The question addressed was at what biaxial strain in the (11-20) plane the strain normal to the plane of GaInO3 (R3c) would be -1.3 %, with a tolerance of 0.1 %. It was answered by a series of PBEsol calculations in Quantum ESPRESSO 7.5. No settings other than -1.6, -0.8, +0.8 and +1.6 % could be used for the runs.

At -1.6 %, the initial calculation yielded 1.3 %. The current value was too high, and because a crystal that is stretched in a plane usually gets thinner across it, the search turned to the side this implied. At -0.8 % the result was 0.6 %. A straight line through the last two results reached the target at about +1.37 %. The nearest available setting was +1.6 %, which gave -1.3 %. This value satisfied the tolerance set for the target, and the search finished after three runs in total.